The aim is to find which of 13 crystals that contain vanadium has a longitudinal speed of sound of 10.58 km/s, within 0.10 km/s. The longitudinal speed of sound is calculated with PET-OMat-S in UPET 0.3.1, one candidate at a time.

For all candidates, the mean atomic mass is known beforehand:

```
candidate        mean atomic mass (u)
TiV3Mn8 (P-4m2)                  53.3
HfNb2VO8 (Pmmm)                  45.3
ScVC2 (R-3m)                     30.0
TaVMoC2 (R3m)                    70.4
TaV2C3 (P-62c)                   53.1
VMnO4 (Cmmm)                     28.3
Y3VO6 (P-62m)                    41.4
NbV3O8 (P2/m)                    31.1
VSiGe (F222)                     50.6
NbVTe5 (Amm2)                   111.7
VMoAs2 (P3m1)                    74.2
Hf2TiVN4 (Cmmm)                  64.0
VSi5C6 (P3m1)                    22.0
```

Earlier results for crystals that contain vanadium show that those with a higher mean atomic mass mostly have a lower longitudinal speed of sound, which guides the choice. The search begins with NbV3O8, at 8.17 km/s. The value is below the target. A candidate with a lower mean atomic mass, VSi5C6 at 22.0 u, gives 10.59 km/s. This crystal satisfies the target within tolerance and is the one sought.